# Selecting a crystal by maximum zone-centre phonon frequency without LO shift from crystals that contain selenium

Of 9 crystals that contain selenium, one is sought whose maximum zone-centre phonon frequency without LO shift comes to 219 cm⁻¹, within 3 cm⁻¹. Each candidate is calculated in turn with SevenNet-0+D3(BJ) in SevenNet.

For each candidate, the mean atomic mass is already available:

```
candidate    structure  mean atomic mass (u)
Cd2HgSeS2         Imm2                    95
Ga4Te2SeS         P3m1                    81
Ga4TeSeS2          R3m                    69
GaInTeSe         P-6m2                    98
In2TeSe          P-3m1                   109
Bi2Sb2Te5Se       C2/m                   138
ZrPtSe4           P2/m                   100
In4TeSeS2          R3m                    91
MnCdSe2            R3m                    81
```

Among crystals that contain selenium, a higher mean atomic mass has mostly gone with a lower maximum zone-centre phonon frequency without LO shift in earlier results, and the search uses this as a guide.

1. The calculation for Bi2Sb2Te5Se comes first and yields 162 cm⁻¹.
2. The value is too low. With a lower mean atomic mass of 109 u, In2TeSe is next and gives 219 cm⁻¹.

The result lies within the tolerance, so this crystal is the one sought. The search took two runs.